Calculations with PBE+D3(BJ) in VASP were made, one candidate at a time, to find which of 8 crystals of space group P3m1 that contain nitrogen had a mean nearest-neighbour distance of 2.36 Å within 0.02 Å. Known values of the mean atomic mass for the candidates were as follows:

```
candidate   mean atomic mass (u)
TaNb3Br4N4                    70
In2As3P4N3                    52
AlB5PN5                       15
Al2As3P4N3                    37
InB5P2N4                      24
Ga2As3P4N3                    44
Ga3B3SbN5                     36
TaIN                         107
```

Among crystals of space group P3m1 that contain nitrogen, earlier results had shown that the mean nearest-neighbour distance was mostly larger where the mean atomic mass was higher. The candidates were picked with this in mind.

The first candidate was Ga2As3P4N3, with a mean nearest-neighbour distance of 2.13 Å. The result was too low. Next came TaNb3Br4N4, with a higher mean atomic mass of 70 u, which gave 2.25 Å. Being too low, the result pointed to a higher mean atomic mass. TaIN (107 u) was calculated next and gave 2.36 Å. That result was within the tolerance, and the search among the crystals ended with this one.